We look for the crystal among 9 crystals of three elements whose Debye temperature is 413 K, within 8 K, and calculate the Debye temperature of one candidate at a time with PBEsol in VASP. Earlier calculations give the mean nearest-neighbour distance of each candidate, as the table below lists.

```
candidate  structure  mean nearest-neighbour distance (Å)
TaAl3Rh2        P4mm                               2.5632
AlB2P3          Imm2                               2.0327
RbBiS2          R-3m                               2.9507
Sr2HN           R-3m                               2.6268
Ge2SnO6           C2                               1.7751
ZrPdSi         P-62m                               2.5866
Al5As4P        I-4m2                               2.4359
AlPO4            I-4                               1.5681
Cs4Cl3F        Pm-3m                               3.3733
```

Among crystals of three elements, a larger mean nearest-neighbour distance mostly goes with a lower Debye temperature, as earlier results show. The search uses this to pick candidates. First in line is Ge2SnO6, with a calculated Debye temperature of 235 K. The value lies below the target, and AlPO4, with a smaller mean nearest-neighbour distance of 1.5681 Å, comes next. The calculation yields 408 K. This matches the target of 413 K, and the search stops after two runs.